The question is at which biaxial strain in the (0001) plane the density of V2C (CdI2 type) reaches 5.80 g/cm³, within 0.01 g/cm³. This can be answered with calculations using r2SCAN in the unnamed plane-wave code. Only the following settings can be run: 0, +0.75, +1.5 and +2.25 %.

The first run, at 0 %, gives 5.86 g/cm³. So far the result is too high, and because stretching a crystal usually lowers its density, the search moves to +1.5 %. That run gives 5.72 g/cm³.

A straight line through the last two runs reaches the target at about +0.64 %. The nearest available setting is +0.75 %, which gives 5.79 g/cm³. That counts as a match for the target, and the search is finished after three runs.